10 crystals that contain germanium. Looking for a mean nearest-neighbour distance of 1.846 Å (within 0.030 Å). One calculation per candidate, PET-OMat-S in UPET. Mean atomic mass for all candidates, known beforehand:

| candidate | mean atomic mass (u) |
|---|---|
| Ge2SnPb2C (P3m1) | 115 |
| Ge4PbC5 (R3m) | 56 |
| ScRuGe (P-62m) | 73 |
| Mn2CoCuGeSn (P-6m2) | 71 |
| La2Zn3Pd4Ge3 (P6/mmm) | 93 |
| Zn2GeO4 (I-42m) | 38 |
| Pd3Pt3Si2Ge (P-62m) | 115 |
| NiPd3Si2Ge2 (Pm) | 72 |
| CsNaGeAs2 (Ima2) | 76 |
| Mg2SiGeP4 (I-4) | 34 |

For crystals that contain germanium, a higher mean atomic mass mostly goes with a larger mean nearest-neighbour distance. That is from earlier results. We use it to pick the next candidate.

Run 1 is Ge4PbC5. Its mean nearest-neighbour distance comes out at 2.008 Å. Over target, so lower mean atomic mass next. Candidate Zn2GeO4, mean atomic mass 38 u. Result: 1.844 Å. The crystal we looked for is found. The search ends.